Here we're looking for the pressure that gives KNaAl2Ge2 (P4mm) a volume per atom of 20.6 Å³, within 0.2 Å³. The calculations are done with r2SCAN in GPAW. The runs are limited to 0, 2, 4, 6 and 8 GPa, with nothing in between.

The first run, at 4 GPa, gives 21.4 Å³.

So far the result is too high. The physics helps here: pressure lowers the volume per atom. Following that, we pick 8 GPa, which comes out at 20.1 Å³.

If you draw a straight line through the last two points, it reaches the target near 6.5 GPa. So we go to 6 GPa, the closest available, and get 20.7 Å³.

This result meets the target within the tolerance, and with three runs made, we're finished.